Among 13 crystals of three elements, we seek one whose density is 7.3 g/cm³ within 0.2 g/cm³, calculating candidates one by one with PBEsol in GPAW 26.7.0.

For all candidates, the mean atomic mass is available beforehand:

```
candidate,structure,mean atomic mass (u)
Lu2MgTa,Heusler,138.80
Hg3Te2S,I-4m2,148.17
SrAs2O6,P-31m,37.05
ZnIn2Pd,Pmm2,100.36
Cd4SeS3,Pm,78.10
In2AsN,P4/mmm,79.64
MgGeSe3,R3c,66.77
CdHg2Se3,C2,125.08
Al2GaCu2,P3m1,50.16
CrFeB8,P2/m,19.43
GeSn2Pb3,Imm2,155.27
NaTaO3,Amm2,50.39
KZn9Co2,P6/mmm,62.12
```

Among crystals of three elements, a higher mean atomic mass mostly goes with a higher density, according to earlier results. The search uses this trend to pick the next candidate.

For NaTaO3, the first candidate, the result is 6.8 g/cm³.

A value that is too low calls for a higher mean atomic mass, so KZn9Co2, whose mean atomic mass is 62.12 u, is calculated next, giving 6.1 g/cm³.

Contrary to the rule of thumb, KZn9Co2 takes the value further from the target, which shows that the mean atomic mass alone does not decide it. The search goes on. With the result below the target, the search moves to a higher mean atomic mass and takes ZnIn2Pd (100.36 u), which gives 9.1 g/cm³.

Following a straight line through the two latest results, the target lies at a mean atomic mass near 77.42 u, so Cd4SeS3 (78.10 u), the nearest remaining candidate, is tried and gives 5.1 g/cm³.

From a linear estimate, the target should correspond to a mean atomic mass of about 90.34 u. Next is In2AsN, whose mean atomic mass of 79.64 u is nearest to that, giving 7.4 g/cm³.

This crystal meets the target of 7.3 g/cm³, so the search ends after five runs.